Calculations with LDA in VASP are used to locate the strain along [110] under uniaxial stress at which the transverse strain of ScN (rock salt) reaches 0.214 % to within 0.050 %. Runs are limited to -2.4, -1.2, +1.2 and +2.4 %, and no intermediate settings are available.

At −2.4 %, the starting point, the result is 0.481 %. So far the value is too high. It is known that a crystal that is stretched in one direction usually shrinks across it. The search therefore moves to +1.2 %, which gives −0.231 %.

A straight line through the last two runs reaches the target at about −1.1 %. The nearest available setting is −1.2 %, which gives 0.237 %. This lies within the tolerance, and the search is complete after three runs in total.

The table below gives the complete set of runs described here, in chronological order.

```
strain (%),transverse strain (%)
-2.4,0.481
1.2,-0.231
-1.2,0.237
```